We searched for the pressure that brings the minimum direct gap of CaAg2S2 (P-3m1) to 2.21 eV within 0.01 eV, using G0W0@HSE06 in VASP 6.6.1. Relaxation of the structures was done earlier with HSE06. The possible settings are 0, 5, 10 and 20 GPa, and no others.

A first calculation at 0 GPa yields 2.12 eV. Since the first run was already at an end of the range and came out too low, all remaining settings lie on one side. 5 GPa is next and gives 2.21 eV. That matches 2.21 eV within tolerance, so the search stops here, after two runs.